## Dependence of the minimum direct gap of BPO4 (I-4) on the biaxial strain in the (001) plane

This section determines the biaxial strain in the (001) plane that brings the minimum direct gap of BPO4 (I-4) to 7.606 eV, to within 0.010 eV, using PBEsol as implemented in VASP. Calculations are available only at the settings -1.6, -0.8, 0, +0.8 and +1.6 %.

At 0 %, the first calculation yields 7.488 eV. The value is below the target, and one result alone does not indicate the direction to go. A second run at −1.6 % gives 7.608 eV. With 7.608 eV at −1.6 %, the target of 7.606 eV is reached, and the search is complete after two runs. Between the runs, an interpolated estimate gives about −1.573 % as the setting for exactly 7.606 eV.